Adjusting the pressure to set the lattice parameter a of TaNbC2 (P-6m2)

At which pressure does the lattice parameter a of TaNbC2 (P-6m2) reach 3.667 Å, within 0.005 Å? Calculations with PBEsol in VASP 6.6.1 answer this. We are restricted to the settings 0, 5, 10 and 20 GPa, since these are the only ones for which calculations can be run.

The search starts at 0 GPa, where the calculation gives 3.681 Å. It helps here to recall that pressure usually shortens the lattice parameters. The value obtained so far is too high, so the next run uses 10 GPa, on the side this indicates, and yields 3.633 Å.

A linear estimate from the last two runs places the target near 2.9 GPa. We take the nearest available setting, 5 GPa, and obtain 3.656 Å. Between the results for 0 GPa and 5 GPa, which are neighbours among the available settings, lies the target of 3.667 Å. Neither result falls within the tolerance, so no setting satisfies the search. The nearer is 5 GPa, giving 3.656 Å, and a straight line between the two results would reach the target at about 2.8 GPa.